For SiGe (zinc blende), the minimum direct gap depends on the biaxial strain in the (001) plane. The aim is to find the setting that gives 1.394 eV within a tolerance of 0.008 eV, and PBE calculations in VASP 6.6.1 are used for this. It is assumed that runs are possible at -1.5, -1, -0.5 and 0 % and at no other settings.

The first run, at -1 %, gives 1.369 eV. A value below the target is obtained, and a second point is needed to see the trend. At -1.5 %, the result is 1.409 eV. No setting meets the tolerance. The neighbouring settings -1.5 % and -1 % give results on either side of 1.394 eV, and the nearer of them, from -1.5 %, is 1.409 eV. Linear interpolation between the two places the target at about -1.31 %.